Finding the biaxial strain in the (001) plane that gives SrCl2 (fluorite) a chosen minimum direct gap

At which biaxial strain in the (001) plane does SrCl2 (fluorite) reach a minimum direct gap of 5.61 eV, within 0.01 eV? We answer this with RPBE calculations in Elk 10.4.9. Geometries were relaxed with PBEsol before the runs reported here. The available settings are 0, +1, +2 and +3 %, and runs are limited to these.

Starting at 0 %, the calculation yields 5.73 eV. Since the opening run used a limiting setting and its value was too high, only one side is left to try. Running +2 % next gives 5.61 eV. This lies within the tolerance of the target, so the search ends after two runs.